The question for Ba2ScNbO6 (P4/mmm) is at which biaxial strain in the (001) plane its mean nearest-neighbour distance reaches 2.1583 Å, within 0.0020 Å. We answer it with r2SCAN calculations in GPAW 26.7.0. Keep in mind that the calculations can only be done at -1.6, -0.8, 0, +0.8 and +1.6 %.

Our first run is at +0.8 %. It comes out at 2.1797 Å.

So far the result is too high. We know that stretching a crystal usually moves its atoms apart, so that points to -0.8 % as the next setting. It gives 2.1646 Å.

A straight line through the last two runs reaches the target at about -1.47 %. The nearest available setting is -1.6 %, which gives 2.1573 Å.

That is inside the tolerance, so the search stops here after three runs.

The runs described above are gathered in the following table, listed in the order they were run.

| strain (%) | mean nearest-neighbour distance (Å) |
|---|---|
| 0.8 | 2.1797 |
| -0.8 | 2.1646 |
| -1.6 | 2.1573 |